At what biaxial strain in the (100) plane does the mean nearest-neighbour distance of BaLi4MgSi2 (Pmm2) reach 2.6918 Å, within 0.0020 Å? Calculations with PBEsol in VASP 6.6.1 are used to answer this. The settings open to calculation are restricted to -3.6, -2.4, -1.2 and 0 %.

The initial run is made at 0 % and gives 2.6978 Å. It is known that stretching a crystal usually moves its atoms apart. With the current value too high, the appropriate next setting is therefore −2.4 %, giving 2.6818 Å. The straight line through the two most recent results meets the target at about −0.9 %. The nearest possible setting is −1.2 %, and it gives 2.6913 Å. The result meets the target within the tolerance, and the search stops here, after three runs.